Using PBE in ABINIT, we look for the biaxial strain in the (001) plane that brings the minimum direct gap of Na2S (antifluorite) to 2.40 eV, allowing a tolerance of 0.01 eV. Calculations are available only at the following settings: -1.6, -0.8, 0, +0.8 and +1.6 %.

A first calculation at −1.6 % gives a value of 2.45 eV.

A value that is too high at the very end of the range leaves only one direction open. The search accordingly moves to −0.8 %, where the result is 2.42 eV.

From a linear estimate based on the last two runs, the target should lie near −0.27 %. A run at the nearest available setting, 0 %, gives 2.40 eV.

That result is close enough to the target, so no further runs are needed. In total the search took three runs.